Which biaxial strain in the (0001) plane gives Zr5CdPb3 (P6_3/mcm) a volume per atom of 23.078 Å³, within 0.030 Å³? We answer this with r2SCAN calculations in VASP. Runs are available at -1, -0.5, 0, +0.5 and +1 % and at no other setting, so the answer must be one of these.

A first calculation at 0 % gives 22.750 Å³. The value so far is too low. Since stretching a crystal usually gives it more volume, we move to +1 %, which gives 23.092 Å³.

We are now within the tolerance, so no further run is needed. The search takes two runs in total. For exactly 23.078 Å³, interpolation between the runs suggests about +0.959 %.